**The volume per atom across crystals of four elements and the search for a chosen value**

Among 10 crystals of four elements, the search is for a crystal with a volume per atom of 12.5 Å³, within 0.4 Å³, and the candidates are taken one by one and calculated with MACE-MPA-0+D3(BJ) using MACE 0.3.16. Each candidate's mean atomic mass is available beforehand and is given in the following table.

| candidate | structure | mean atomic mass (u) |
|---|---|---|
| BaZr2PbO6 | Fm-3m | 62 |
| Ta2WMoO11 | R3m | 55 |
| CsLaHf2O6 | Amm2 | 72 |
| TiSn2Se3S3 | P3m1 | 69 |
| ScAl2InN4 | P3m1 | 34 |
| ScAl2GaO6 | R3 | 26 |
| AgBiPI | R3m | 119 |
| AlGa3SeS3 | P3m1 | 51 |
| SrSc2HfO6 | P4/mmm | 45 |
| Si2GeSnO8 | C2 | 31 |

For crystals of four elements, earlier results indicate that a higher mean atomic mass mostly comes with a larger volume per atom. This relation is used to direct the search. The search opens with TiSn2Se3S3, for which the volume per atom comes to 22.5 Å³. Because the value exceeds the target, ScAl2GaO6 is tried next, since its mean atomic mass of 26 u is lower. It returns 9.6 Å³. Drawing a straight line through the two most recent results places the target near a mean atomic mass of 36 u, so ScAl2InN4, the closest of those left at 34 u, is calculated next and yields 12.5 Å³. This is accordingly the crystal that the search set out to find.